Searching crystals that contain arsenic for a given effective hole mass

Take 12 crystals that contain arsenic. We're looking for an effective hole mass of 0.332 mₑ, to within 0.008 mₑ. We compute one candidate at a time, with optB88-vdW in SIESTA 5.4.2. Before these runs, the structures had already been relaxed, using PBEsol.

Each candidate has a known band gap from earlier calculations. They are listed below.

\begin{tabular}{lrr}
\hline
candidate & structure & band gap (eV) \\
\hline
Al6InSb5As2 & Imm2 & 0.86 \\
Ga4As3P & R3m & 0.65 \\
Al6AsP5 & Cm & 1.58 \\
Al3Ga3As4P2 & P3m1 & 1.10 \\
Sr6GaAs5 & P6\_3/mcm & 0.95 \\
AlGa4As4P & R3m & 0.87 \\
Al6As5P & Cm & 1.58 \\
Al3As2P & Cc & 1.58 \\
Al4As3P & R3m & 1.52 \\
AlGaAsP & Pm & 1.31 \\
Ga3As2P & P3m1 & 0.79 \\
AlInAs2 & P3m1 & 0.54 \\
\hline
\end{tabular}

Earlier results for crystals that contain arsenic show a pattern. Those with a larger band gap mostly have a larger effective hole mass. We use that to pick the next candidate. Let's begin with Ga3As2P. We get 0.139 mₑ. The value is too low, so we move to a larger band gap. We take Al3Ga3As4P2 (1.10 eV) and get 0.199 mₑ. That's below the target. We go for a larger band gap: AlGaAsP, with 1.31 eV. Result: 0.225 mₑ. Too low. So next we want a larger band gap. That's Al4As3P, at 1.52 eV. It gives 0.274 mₑ. Below target. Next is Al6AsP5, whose band gap is larger, at 1.58 eV. We get 0.336 mₑ. So this is the crystal we were looking for.